# Finding the pressure at which LaCl3 (P6_3/m) reaches a target mean nearest-neighbour distance

The question addressed is which pressure gives LaCl3 (P6_3/m) a mean nearest-neighbour distance of 2.8503 Å to within 0.0060 Å. The answer comes from a series of PBEsol calculations in VASP 6.6.1. No runs can be made between the listed settings, which are 0, 2, 4, 6 and 8 GPa.

The search begins at 8 GPa, where the calculation gives 2.7896 Å. It is known that pressure usually brings the atoms closer together. With the value so far too low, the workflow continues on the side this indicates and calculates 6 GPa, which yields 2.8163 Å. From the last two points, a linear estimate places the target at roughly 3.5 GPa. The run at 4 GPa, the closest setting on offer, returns 2.8466 Å. After three runs, the setting 4 GPa gives 2.8466 Å, close enough to 2.8503 Å to end the search.

Taken together, the runs described in this section are summarised below in the order in which they were made.

```json
[
  {"pressure (GPa)": 8, "mean nearest-neighbour distance (Å)": 2.7896},
  {"pressure (GPa)": 6, "mean nearest-neighbour distance (Å)": 2.8163},
  {"pressure (GPa)": 4, "mean nearest-neighbour distance (Å)": 2.8466}
]
```